Searching films that contain silicon for a target work function

The task is to find, among 12 films that contain silicon, a crystal with a work function of 4.93 eV, to within 0.04 eV. Each candidate is calculated separately with r2SCAN in GPAW. Earlier calculations give the mean nearest-neighbour distance for every candidate. These values are collected in the following table.

```
candidate,crystal structure,film,mean nearest-neighbour distance (Å)
HfTa2Si6(001),C222,19.9 Å,2.587
HfReSi(10-10),P-62m,12.0 Å,2.560
WSi2(0001),P6_222,11.0 Å,2.497
BaAlSi(11-20),P-6m2,8.6 Å,2.804
TiTaSi4(110),F222,6.2 Å,2.442
CoSi2(111),fluorite,9.2 Å,2.292
FeSi(110),CsCl type,13.5 Å,2.341
W2MoSi6(001),C222,13.2 Å,2.500
WMoSi3Ge(010),Amm2,6.8 Å,2.538
YRh2Si2(100),I4/mmm,4.0 Å,2.435
BSi2As(110),I-42d,5.4 Å,2.040
NbSi2(0001),P6_222,11.0 Å,2.581
```

For films that contain silicon, earlier results link a larger mean nearest-neighbour distance to a smaller work function in most cases. The choice of candidates follows this rule.

Starting with YRh2Si2(100), we get 4.30 eV. The result falls short of the target. We pick a crystal with a smaller mean nearest-neighbour distance, CoSi2(111) at 2.292 Å, and obtain 5.32 eV. Drawing a straight line through the last two results gives a mean nearest-neighbour distance of about 2.347 Å for the target. Next, then, is FeSi(110) (2.341 Å), with 4.96 eV. The result matches the target of 4.93 eV, so this is the crystal sought. The search ends after three runs.